# Search among crystals that contain manganese for a target density

Among 12 crystals that contain manganese, a density of 5.6 g/cm³, within 0.1 g/cm³, is sought. Each candidate is calculated in turn with PBEsol in Quantum ESPRESSO. The candidates and their known mean atomic mass are as follows.

| candidate | structure | mean atomic mass (u) |
|---|---|---|
| MnAl5Co2NiPt | Pm | 56 |
| Mn3AlN | Pm-3m | 41 |
| VMnP2 | P-3m1 | 42 |
| MnFeNi | P3m1 | 56 |
| LaMn2Ge2 | I4/mmm | 79 |
| MnRhS4 | P2_1/c | 48 |
| Sr2MnFeO6 | Fm-3m | 38 |
| MnSi | CsCl type | 42 |
| MnBe2 | P6_3/mmc | 24 |
| Mn3Co5 | Im-3m | 57 |
| Mn5O8 | C2/m | 31 |
| MnNiF4 | Cmmm | 32 |

Among crystals that contain manganese, those with a higher mean atomic mass have mostly had a higher density in earlier results, and the search uses this.

The search starts with LaMn2Ge2, which gives 7.5 g/cm³.

This is too high, so the next candidate has a lower mean atomic mass: Mn3Co5, with 57 u. It gives 8.6 g/cm³.

The result for Mn3Co5 moved away from the target, against the rule of thumb, so mean atomic mass is not all that counts. Since the value is too high, we move to a lower mean atomic mass. The candidate is MnBe2 (24 u), which gives 4.9 g/cm³.

Drawing a straight line through the two most recent results points to a mean atomic mass of roughly 30 u. Among the candidates left, Mn5O8 lies closest, at 31 u, and its calculation returned 5.1 g/cm³.

Following a linear estimate, the target should lie at a mean atomic mass of about 49 u. No remaining crystal is closer to this than MnRhS4, at 48 u. Its result is 5.8 g/cm³.

Too high. Next is a crystal with a lower mean atomic mass: VMnP2, at 42 u. It gives 5.6 g/cm³.

After six runs, VMnP2 meets the target with 5.6 g/cm³.